The task is to find, among 8 films that contain arsenic, one whose electron affinity is 3.8 eV within 0.1 eV. The electron affinity comes from PBE+D3(BJ) calculations in CP2K 2026.2, run for one candidate at a time. All geometries come from an earlier relaxation with PBE. The table lists the band gap for each candidate, as obtained in earlier calculations.

```
candidate           crystal structure                     film  band gap (eV)
Al3SbAsP(010)                    Imm2                    4.1 Å           1.40
AlGa2SbAs2(100)                 I-4m2                    8.4 Å           0.80
Al2Ga2InAs5(010)                   Cm                    4.1 Å           1.73
Ga5Sb3As2(110)                      –  11 Å, As at the surface           0.36
Al2Ga3As3P2(11-20)                R3m                    8.0 Å           1.15
GaIn2SbAs2(11-20)                P3m1                    4.4 Å           1.29
Al2AsP(11-20)                     R3m                    7.9 Å           1.32
Tl2AsP(110)                         –    9 Å, P at the surface           0.35
```

Among films that contain arsenic, a larger band gap has mostly gone with a smaller electron affinity in earlier results, so the next candidate is chosen accordingly.

The search begins with Al2Ga2InAs5(010), which gives 3.6 eV.

That is too low, so the next pick has a smaller band gap: Al3SbAsP(010), with 1.40 eV. It gives 3.8 eV.

That result is within the tolerance of the target, so this is the crystal the search was after.